Which strain along [110] under uniaxial stress gives Hf2Ta5C7 (I4/mmm) the volume per atom we want?

Using PBE in VASP, I look for the strain along [110] under uniaxial stress at which the volume per atom of Hf2Ta5C7 (I4/mmm) equals 11.639 Å³, within 0.010 Å³. Runs are available at 0, +1, +2 and +3 % and at no other setting.

The first calculation is at 0 %. It gives 11.553 Å³. With the value too low, I look at what we know: stretching a crystal usually gives it more volume. This points me to +2 %, and that run gives 11.716 Å³. The linear estimate from the last two runs is about +1.1 %. I use +1 %, the nearest available setting, which gives 11.634 Å³. The result lies within the tolerance, so I am done after three runs.